The question is which of 11 crystals that contain phosphorus has a longitudinal speed of sound of 4.02 km/s, within 0.08 km/s. I calculated candidates one at a time using optB88-vdW in CP2K 2026.2. Earlier calculations already give the mean nearest-neighbour distance for all candidates. Here they are:

\begin{tabular}{lrr}
\hline
candidate & structure & mean nearest-neighbour distance (Å) \\
\hline
GaP & zinc blende & 2.391 \\
TaP & I4\_1md & 2.539 \\
PtP2 & Pa-3 & 2.280 \\
Al2PN & P3m1 & 2.036 \\
PdP2 & Pa-3 & 2.279 \\
Al4As3P & P-43m & 2.434 \\
Al2Ga2Sb3P & Cmm2 & 2.545 \\
AlGa2As2P & I-4m2 & 2.443 \\
La4PTe3 & Pm-3m & 3.205 \\
Al3GaSb3P & R3m & 2.544 \\
HgSiPN & P3m1 & 2.001 \\
\hline
\end{tabular}

Earlier results for crystals that contain phosphorus show that those with a larger mean nearest-neighbour distance mostly have a lower longitudinal speed of sound. I used this to guide the choice.

First candidate: Al2Ga2Sb3P, with 4.64 km/s. Above the target, so I went to a larger mean nearest-neighbour distance. La4PTe3 (3.205 Å) gives 4.04 km/s. This is the crystal I was looking for, so the search ends here.